Which of 11 crystals that contain europium has a maximum zone-centre phonon frequency without LO shift of 318 cm⁻¹, to within 10 cm⁻¹? Calculations with SevenNet-0 in SevenNet, one candidate at a time, answer this.

From previous calculations, the bulk modulus of each candidate is as follows.

| candidate | structure | bulk modulus (GPa) |
|---|---|---|
| EuAlGa3 | I4mm | 51 |
| Eu3GaO | Pm-3m | 60 |
| EuZnAlP2 | P2_1/m | 69 |
| EuFe2AsP | I4mm | 68 |
| SrEuSe2 | P4/mmm | 43 |
| EuSnAsN | P3m1 | 52 |
| EuScMn4P4 | P2/m | 91 |
| SrEuNF | R3m | 60 |
| EuPbTe2 | R-3m | 33 |
| EuZrS2F2 | P4mm | 102 |
| EuNb2O6 | P4/mmm | 173 |

The choice is guided by earlier results for crystals that contain europium, in which candidates with a higher bulk modulus mostly have a higher maximum zone-centre phonon frequency without LO shift. We start with EuPbTe2, which gives 108 cm⁻¹. Too low, then, so we look for a higher bulk modulus and pick EuScMn4P4 (91 GPa). The result is 362 cm⁻¹. The last two results, taken on a straight line, reach the target at a bulk modulus of approximately 81 GPa. The candidate closest to this value is EuZnAlP2 (69 GPa), for which the result is 318 cm⁻¹. This is the crystal we were looking for, so the search ends here.